Here the question is which of 9 crystals that contain bismuth has a bulk modulus of 115.1 GPa, within 3.0 GPa. To answer it, I calculate the bulk modulus with MACE-MPA-0 in MACE 0.3.16, one crystal at a time.

From earlier calculations I already know the formation energy of each candidate:

| candidate | structure | formation energy (eV/atom) |
|---|---|---|
| LuAl2BiO6 | Fm-3m | -2.7138 |
| In3BiAsP | Imm2 | -0.1207 |
| Mn2Rh2Bi3Sb | Pm | -0.1322 |
| MgBi2O6 | Cmmm | -1.3717 |
| LaBiTeO2 | I4mm | -2.0783 |
| Al2Ga3Bi2P3 | R3m | -0.1620 |
| Zr5Bi3As | P6_3/mcm | -0.5859 |
| SnPbBi2O6 | R-3 | -1.4308 |
| GaBi2SbTe6 | Cm | -0.0454 |

Earlier results on crystals that contain bismuth link a higher formation energy to a lower bulk modulus in most cases, and I rely on that when picking candidates.

1. First I calculate LuAl2BiO6, which gives 198.7 GPa.
2. Since the value is too high, I choose a crystal with a higher formation energy, namely MgBi2O6 at -1.3717 eV/atom. Its result is 114.1 GPa.

So this is the crystal the search was after, and I stop here.